Finding the share of Te replaced by S at which GeTe (R3m) reaches a given density

At which share of Te replaced by S does the density of GeTe (R3m) reach 5.803 g/cm³, within 0.080 g/cm³? Calculations with MACE-MPA-0 in MACE answer this. No setting other than 0, 25, 50, 75 and 100 % can be run.

The run at 25 % comes first and gives 5.489 g/cm³. That is too low, and one run does not show which way to go, so a second run follows at 0 %. It gives 5.815 g/cm³. The result is within tolerance, which ends the search after two runs.